We want to find the biaxial strain in the (0001) plane at which GeSn (R-3m) has a mean nearest-neighbour distance of 2.6600 Å, give or take 0.0010 Å. The runs use PET-MAD-S 1.6 in UPET. Only the following settings are available for runs: 0, +1, +2 and +3 %.

The first run, at 0 %, gives 2.6409 Å. Running +1 % next gives 2.6503 Å. This setting was chosen because the value was too low and stretching a crystal usually moves its atoms apart. The last two results, joined by a straight line, point to about +2.0 %. Running at the nearest available setting, +2 %, gives 2.6600 Å. That is close enough to 2.6600 Å, and the search ends after three runs.